The aim was to find which of 9 crystals that contain ruthenium has a density of states near the Fermi level of 0.329 states/eV per atom to within 0.030 states/eV per atom. Candidates were calculated one after another with SIESTA 5.4.2 at the vdW-DF-cx level. The structures used here were obtained from a preceding relaxation with PBE. The following table gives the known mean atomic mass for each candidate.

```
candidate         structure  mean atomic mass (u)
Al2NiRu              P4/mmm                  53.4
IrRu2                  C2/m                 131.5
KLaRu2Se6            P4/mmm                  85.4
SrRuO3     cubic perovskite                  47.3
KLaRu2S6             P4/mmm                  57.3
K2RuMoO6             P4/mmm                  37.1
KLaRu2O6             P4/mmm                  47.6
SrRu2PbO6             I-42m                  59.3
RuSnPb2O6              Pmm2                  73.0
```

The choice of the next candidate was based on earlier results for crystals that contain ruthenium, according to which a higher mean atomic mass is mostly accompanied by a higher density of states near the Fermi level.

For SrRuO3, the first candidate, the density of states near the Fermi level was calculated as 0.565 states/eV per atom. As the value was too high, K2RuMoO6 was taken next because of its lower mean atomic mass of 37.1 u. A value of 0.346 states/eV per atom was obtained. With this value, the crystal sought was found, and no further candidates were examined.